### The lattice parameter a of V3Mn3Sn2 (Pm) as a function of pressure

At which pressure does the lattice parameter a of V3Mn3Sn2 (Pm) reach 5.320 Å, within 0.005 Å? We answered this with calculations using PBEsol in the unnamed code. The available runs are restricted to 0, 2.5, 5 and 7.5 GPa, and intermediate settings were not computed.

The search began at 2.5 GPa, where the value is 5.278 Å. Given that pressure usually shortens the lattice parameters, a value that is too low points toward 0 GPa, and the run there gave 5.318 Å. With this the target of 5.320 Å is met within the tolerance, and the search is complete.